## Adjusting the share of Si replaced by Se to give SiO2 (rutile) a chosen gap between filled and empty levels

The question here is at which share of Si replaced by Se the gap between filled and empty levels of SiO2 (rutile) reaches 3.870 eV, within 0.300 eV. Calculations with HISS in the unnamed code answer it. One thing to be aware of is that the setting cannot be varied freely. Runs are possible at 0, 6.25, 12.5 and 25 % and at no other values.

The first run, at 6.25 %, gives 5.663 eV. That lies above the target, and from one run there is no way to know the right direction. So I checked 12.5 %, and it gives 4.840 eV. A linear estimate from the last two runs suggests 19.9 %. I ran the nearest available setting, 25 %, and got 3.692 eV. This result is within the tolerance, which ends the search.